Among 9 crystals with the Heusler structure, a crystal is sought whose volume per atom is 13.492 Å³ ± 0.300 Å³. Candidates are calculated one by one with r2SCAN in VASP.

The mean atomic mass of each candidate, known beforehand, is given in the table.

```json
[
  {"candidate": "Ca2AuAs", "mean atomic mass (u)": 88},
  {"candidate": "Li2AgBi", "mean atomic mass (u)": 83},
  {"candidate": "LuInCu2", "mean atomic mass (u)": 104},
  {"candidate": "FeCoPd2", "mean atomic mass (u)": 82},
  {"candidate": "RuWGe2", "mean atomic mass (u)": 108},
  {"candidate": "LiAlCu2", "mean atomic mass (u)": 40},
  {"candidate": "Cu2AgRh", "mean atomic mass (u)": 84},
  {"candidate": "FePd2Pt", "mean atomic mass (u)": 116},
  {"candidate": "FeNi2Si", "mean atomic mass (u)": 50}
]
```

For crystals with the Heusler structure, earlier results indicate that the volume per atom is mostly larger where the mean atomic mass is higher. The search uses this as a guide.

The first run, on FeNi2Si, yields 11.036 Å³.

The value is below the target, which calls for a higher mean atomic mass. FeCoPd2, at 82 u, gives 13.561 Å³.

The tolerance is met, and this crystal is the one looked for. The search took two runs.